To find the strain along [0001] under uniaxial stress that brings the mean nearest-neighbour distance of ZnCdO2 (P3m1) to 2.0404 Å within 0.0005 Å, runs with PET-OMat-S+D3(BJ) in UPET are made at several settings. Runs could be performed at -2, -1, 0, +1 and +2 % and at no other settings.

The search begins at 0 %, which gives 2.0346 Å. The value so far was too low. Since stretching a crystal usually moves its atoms apart, the next run moved to +2 %, which gave 2.0402 Å. Since this is within the tolerance of the target value, the search was complete after two runs.